Objective: identify which of 17 crystals of space group R-3m has a Young's modulus of 232 GPa, within 10 GPa. The Young's modulus is calculated with PET-MAD-S 1.6 in UPET, one candidate at a time.

Volume per atom for each candidate, from earlier calculations:

```
candidate  volume per atom (Å³)
KSn2As2                  28.140
Zn2Au3                   16.484
MgSn2P2                  22.558
Rb4ZnP2                  38.288
ZnSnSe2                  22.668
Nb3N2                    12.568
SrMgSe2                  25.324
Sc4GaN5                  10.866
Ta2NbW2C5                10.841
HfZn3Ga3                 17.819
Pb2BrN                   24.026
HfZnN2                   10.990
RbLuF4                   16.314
PtSn3S8                  22.988
AlAgTe2                  24.917
ScAl2InN4                10.071
Sn2SeS3                  24.414
```

Earlier results for crystals of space group R-3m show that a larger volume per atom mostly goes with a lower Young's modulus. This guides the choice among crystals of space group R-3m.

The first candidate is RbLuF4, with a Young's modulus of 72 GPa. Since the value falls short of the target, ScAl2InN4 is chosen next for its smaller volume per atom of 10.071 Å³. Result: 372 GPa. From a straight line through the two latest results, the target corresponds to a volume per atom of about 12.984 Å³. The next candidate is Nb3N2, at 12.568 Å³, with a result of 176 GPa. A straight line through the last two results places the target at a volume per atom of about 11.855 Å³. Of the remaining candidates, HfZnN2 is nearest, at 10.990 Å³, and gives 236 GPa. This crystal meets the target of 232 GPa within tolerance. The search ends after four runs.